# A target mean nearest-neighbour distance among crystals that contain hafnium

Among 12 crystals that contain hafnium, which one has a mean nearest-neighbour distance of 2.838 Å? The tolerance is 0.040 Å. Candidates are calculated one after another with SevenNet-0 in SevenNet 0.13.0.

The known mean atomic mass of each candidate is given in the following table.

```
candidate   structure  mean atomic mass (u)
HfTiSi2O8         I-4                  34.2
HfSi3O8          C2/m                  32.6
ZrHf3Mo2N6         R3                  75.2
HfN         rock salt                  96.2
Hf2TaC3        I4/mmm                  95.7
HfTaW            Imma                 181.1
HfTiSiSnO8      I-4m2                  41.8
ZrHfNb2W2        Imm2                 137.2
LiHf5           P-62m                 149.9
Hf2TiNbO8        C2/m                  52.1
Hf2Ti3NbN6         Cm                  56.5
ZrHfTi2O8        Imm2                  41.1
```

For crystals that contain hafnium, earlier results link the mean atomic mass and the mean nearest-neighbour distance. Where the mean atomic mass is higher, the mean nearest-neighbour distance is mostly larger. This guides the selection.

The search begins with ZrHf3Mo2N6, which gives a mean nearest-neighbour distance of 2.225 Å.

Too low, so we move to a higher mean atomic mass. The candidate is LiHf5, at 149.9 u. The calculation yields 2.982 Å.

From a linear estimate through the last two points, the target lies at a mean atomic mass of about 135.7 u. ZrHfNb2W2, at 137.2 u, comes closest and returns 2.859 Å.

This matches the target of 2.838 Å within the tolerance. It is the crystal that was sought.